The question considered here is which of 10 crystals of space group Pm has a volume per atom of 12.77 Å³, within 0.50 Å³. The volume per atom is calculated for one candidate at a time with PET-MAD-S 1.6 in UPET 0.3.1.

Each candidate is listed below with its mean atomic mass, a quantity already known:

```
candidate   mean atomic mass (u)
Ag6AsPSe8                     87
Hg6TeSe3S2                   136
HfTi2TaSi8                    57
TiNb5W2C4                     77
AlGa2BP4                      38
TaSi5Ge4C2                    53
Al2Ga2PN3                     33
Al4PN3                        23
Cu6MoSnS8                     53
Mg6TeSe3S2                    48
```

For crystals of space group Pm, previous results indicate that the volume per atom is mostly larger where the mean atomic mass is higher. The choice of the next candidate is based on this trend.

For Mg6TeSe3S2, the first candidate, the calculation yields 26.17 Å³.

Being too high, this result points to a crystal with a lower mean atomic mass. The choice falls on Al4PN3 (23 u), which yields 12.50 Å³.

This crystal therefore meets the requirement, and the search ends.